Here, 8 crystals that contain tellurium are candidates, and the task is to find one whose band gap is 1.01 eV, within 0.05 eV. Band gap is calculated for each in turn with HSE06@PBE in GPAW 26.7.0. Relaxation of the structures had been done with r2SCAN in advance. Below, the known mean atomic mass is given for each candidate.

| candidate | mean atomic mass (u) |
|---|---|
| Cs2K3LiTeO2 (P-4m2) | 61.1 |
| Mg6TeSe3S2 (P3m1) | 47.9 |
| ZnCd2Te3 (Imm2) | 112.2 |
| ZnCd3PbTe4Se (C222) | 119.9 |
| Zn3CdTeSe2S (Cm) | 78.3 |
| Zn6Te5S (C2) | 88.5 |
| Zn3Te2Se (C222) | 88.4 |
| Pb2TeSe (Pm) | 155.2 |

In earlier results for crystals that contain tellurium, crystals with a higher mean atomic mass mostly show a smaller band gap, and the candidates are chosen accordingly. First, Cs2K3LiTeO2 is calculated, giving 1.98 eV. ZnCd3PbTe4Se follows, as its mean atomic mass of 119.9 u is higher and the last result was too high. The result is 0.66 eV. Drawing a straight line through the last two results points to a mean atomic mass of about 104.3 u. ZnCd2Te3, with 112.2 u, is nearest among those left and gives 1.51 eV. After three runs, no crystal matching the target of 1.01 eV was found. The results and the search rule place the required mean atomic mass between 112.2 u and 119.9 u. No remaining candidate lies in this interval. Closest so far: ZnCd3PbTe4Se, with 0.66 eV.